The lattice parameter a of GeSn (wurtzite) is to reach 4.442 Å, within 0.006 Å, by choice of the share of Ge replaced by Sb. Runs use PBE in GPAW 26.7.0. No settings other than 0, 5.56, 12.5 and 25 % are available for runs.

At 12.5 % the result is 4.426 Å. Too low. With one run the direction is unknown, so a second run is made at 0 %: 4.381 Å. The change was in the wrong direction. A run at 25 % yields 4.454 Å. The search ends without a match. The results for 12.5 % and 25 %, which are neighbours, bracket 4.442 Å, yet both fall outside the tolerance. The closest is 25 % at 4.454 Å, and linear interpolation puts the target near 19.6 %.